I want to find the biaxial strain in the (110) plane at which ZnGeP2 (I-42d) has a maximum zone-centre phonon frequency without LO shift of 418 cm⁻¹, to within 1 cm⁻¹. The runs use HSEsol+SOC in the unnamed plane-wave code. For reference, the settings that can be run are -1, -0.5, 0, +0.5 and +1 %. Values in between cannot be computed directly.

I start at 0 %, which gives 410 cm⁻¹.

Too low so far. Since a single run gives no direction, a second one follows at -1 %, with 418 cm⁻¹.

This lies within the tolerance of the target, so the search ends here.